# Picking a crystal by minimum direct gap among crystals that contain silver

The question is which of 10 crystals that contain silver has a minimum direct gap of 1.642 eV, within 0.040 eV. I calculated the minimum direct gap with PBEsol+D3 in SIESTA 5.4.2, one candidate at a time. The structures themselves come from an earlier relaxation with r2SCAN, not with the method used here. For each candidate, the mean atomic mass is already available:

```
candidate           mean atomic mass (u)
ZnAg2SnS4 (Ama2)                      66
AlAgTe2 (I-42d)                       98
AlGa2Ag3S6 (P31c)                     57
Ag4SiGeS6 (P1)                        60
RbKInAgCl6 (F-43m)                    56
AlGaAg2Se4 (I-4)                      79
AlGaAg2Te4 (I-4)                     103
MgAg2SnS4 (Ama2)                      61
GaAgTe2 (I-42d)                      108
AlGaAg2S4 (I-4)                       55
```

For crystals that contain silver, earlier results suggest that those with a higher mean atomic mass mostly have a smaller minimum direct gap. That helps narrow down which candidate to try.

I started with AlGaAg2Se4, which gives 0.883 eV. Too low means going to a lower mean atomic mass. For AlGaAg2S4 (mean atomic mass 55 u) the result is 1.644 eV. This crystal fits 1.642 eV, which means the search is over after two runs.